# Tuning the pressure of SrO (zinc blende) through the volume per atom

Using r2SCAN in VASP 6.6.1, we search for the volume per atom at which the pressure of SrO (zinc blende) equals 2.5 GPa to within 0.3 GPa. The only settings at which we can run the calculation are 20.898, 21.118, 21.333, 21.929, 22.049, 22.107, 22.424, 22.639 and 23.292 Å³.

We begin at 21.333 Å³, where the calculation yields 1.9 GPa. We know that a smaller volume means a higher pressure. With the current value too low, this points us toward 20.898 Å³, and the run there gives 3.5 GPa. Fitting a straight line to the last two points, we expect the target at about 21.170 Å³, so the next run is at 21.118 Å³, the nearest available setting. It yields 2.7 GPa. Since this is within the tolerance of the target, the search ends at this point.